Searching crystals that contain zinc for a wanted formation energy

From 13 crystals that contain zinc, find one with a formation energy of -0.3974 eV/atom, to within 0.0700 eV/atom. Candidates are calculated singly with PBEsol in GPAW 26.7.0. Given data: the mean nearest-neighbour distance of every candidate, taken from earlier calculations.

| candidate | structure | mean nearest-neighbour distance (Å) |
|---|---|---|
| MgZn3S4 | P-43m | 2.341 |
| Ti3Zn | Pmm2 | 2.768 |
| LiLaZn4Ge4 | P4mm | 2.605 |
| Zn2FeW | P4/mmm | 2.610 |
| ZnCoO2 | Cm | 1.931 |
| CaZnCdSb2 | P3m1 | 2.850 |
| Zn2TeSe | P-4m2 | 2.503 |
| Mg2ZnCdO4 | P4/mmm | 2.197 |
| ZnCd3TeSe2S | Cm | 2.490 |
| ZnSiO3 | R-3 | 1.823 |
| Zn4Te3Se | I-42m | 2.522 |
| ZnCd2Pd | Pmm2 | 2.771 |
| Na2ZnGeO4 | C222_1 | 1.924 |

Since earlier results for crystals that contain zinc mostly pair a larger mean nearest-neighbour distance with a higher formation energy, this trend directs the search.

1. First comes MgZn3S4. Its formation energy is -0.9663 eV/atom.
2. Too low. Next is LiLaZn4Ge4, chosen for its larger mean nearest-neighbour distance of 2.605 Å, and it gives -0.2862 eV/atom.
3. Next comes Zn4Te3Se, whose mean nearest-neighbour distance of 2.522 Å is nearest to 2.562 Å, where a straight line through the last two results reaches the target. It gives -0.4593 eV/atom.

That matches the target of -0.3974 eV/atom, and the search stops after three runs.